Zn3HgS4 (P3m1): strain normal to the plane against biaxial strain in the (10-10) plane

Target: strain normal to the plane of Zn3HgS4 (P3m1) at 1.132 % ± 0.200 %. Variable: biaxial strain in the (10-10) plane. Method Stillinger-Weber, program LAMMPS. Runs are available only at -2, -1, +1 and +2 %.

The first calculation, at +2 %, gives -2.171 %.

Value so far is too low. Since a crystal that is stretched in a plane usually gets thinner across it, the next setting is -1 %, which gives 1.064 %. The result is close enough to 1.132 %. Search ends.